# Identification of a crystal with a given volume per atom among crystals that contain arsenic

One of 9 crystals that contain arsenic is to be identified whose volume per atom comes to 30.02 Å³, within 0.70 Å³. The candidates are calculated in turn with LDA in SIESTA.

The candidates are listed below with their mean atomic mass, which is known beforehand.

| candidate | structure | mean atomic mass (u) |
|---|---|---|
| Ag2PbAsP | P4mm | 106 |
| LiFeAsO4 | Pnma | 29 |
| Al3GaSb3As | Cm | 74 |
| Mg2AsBr | R3m | 51 |
| Ga2In3As3P2 | R3m | 77 |
| GaIn4Sb3As2 | R3m | 104 |
| SrAsNO2 | P4/mmm | 42 |
| Al3B2As3P2 | R3m | 39 |
| AlBAsN | Pmm2 | 32 |

Among crystals that contain arsenic, a higher mean atomic mass has mostly gone with a larger volume per atom in earlier results, and the choice is made accordingly.

Starting with Al3B2As3P2, one obtains 17.86 Å³.

Being below the target, the result points to a crystal with a higher mean atomic mass. For Ga2In3As3P2, with 77 u, the calculation gives 24.59 Å³.

This is too low, so a crystal with a higher mean atomic mass is taken next: GaIn4Sb3As2, with a mean atomic mass of 104 u. It gives 30.33 Å³.

Since this crystal matches the target of 30.02 Å³, the search concludes with it.